**Finding the biaxial strain in the (0001) plane that gives HfZnCdGeO6 (R3) the wanted minimum direct gap**

For HfZnCdGeO6 (R3), we look for the biaxial strain in the (0001) plane at which the minimum direct gap comes to 2.17 eV, allowing 0.01 eV either way. We use PBEsol in SIESTA for each calculation. Keep in mind that the structures were first relaxed with PBE, and only then were the values calculated with another method. The available settings are 0, +0.75, +1.5 and +2.25 %, and runs can only be done at these values.

The first run, at 0 %, gives 2.28 eV. Here is what we know so far: the first run used the end of the range, and its value is too high. The remaining settings all lie on one side of it. Trying +0.75 % next, we get 2.22 eV. Following a straight line through the last two runs, the target should be at about +1.38 %. So we try +1.5 %, the nearest available setting, and get 2.15 eV. No setting hits the target of 2.17 eV. It falls between the results for +0.75 % and +1.5 %, which sit next to each other, yet both miss by more than the tolerance. The nearest result comes from +1.5 %: 2.15 eV. Drawing a straight line between the two gives an estimate of about +1.29 %.